We determine the biaxial strain in the (001) plane at which the effective electron mass of ZrHf3O8 (Amm2) reaches 0.963 mₑ within 0.004 mₑ, using PBE calculations in VASP. Calculations are available only at the following settings: -0.75, 0, +0.75 and +1.5 %.

The first run, at 0 %, gives 0.931 mₑ. Too low. To determine the trend, a second run is made at +0.75 %, yielding 0.904 mₑ. The linear estimate is -0.89 %. The nearest setting, -0.75 %, is calculated next and gives 0.965 mₑ. This agrees with the target within the tolerance. The search ends after three runs.

The following table gives each run described above, in the order in which it was made.

```
strain (%)	electron mass (mₑ)
0	0.931
0.75	0.904
-0.75	0.965
```